## Target volume per atom for AlGa3O6 (R3): search over biaxial strain in the (0001) plane

This search targets a volume per atom of 10.12 Å³, within 0.03 Å³, for AlGa3O6 (R3), varying the biaxial strain in the (0001) plane. All runs use PET-OMat-S in UPET. Runs can be performed at 0, +1.5, +3 and +4.5 %, and at no other setting.

The first run, at 0 %, gives 9.74 Å³. It is known that stretching a crystal usually gives it more volume. As the value was too low, the search moved to +1.5 %, and the result was 9.94 Å³. From a straight line through the two latest runs, the target lies at about +2.9 %. The nearest setting available is +3 %. It gives 10.14 Å³. The deviation from the target is within the tolerance. The search therefore ends.

Table of all runs, listed in the order in which they were carried out:

| strain (%) | volume per atom (Å³) |
|---|---|
| 0 | 9.74 |
| 1.5 | 9.94 |
| 3 | 10.14 |